To locate the strain along [111] under uniaxial stress giving a mean nearest-neighbour distance of 2.0755 Å (within 0.0007 Å) for SrGe2PbO6 (Fm-3m), a series of vdW-DF3-opt2 calculations was run in Quantum ESPRESSO. The grid of settings comprised -1.5, -0.75, 0, +0.75 and +1.5 % only.

At 0 %, the initial calculation yielded 2.0803 Å.

The run so far had given a value that was too high. The next setting, −1.5 %, was taken on the side indicated because stretching a crystal usually moves its atoms apart. It yielded 2.0704 Å.

The straight line through the previous two runs crossed the target at about −0.73 %. At −0.75 %, the setting nearest to this, the value was 2.0753 Å.

With this result inside the tolerance, the search ended.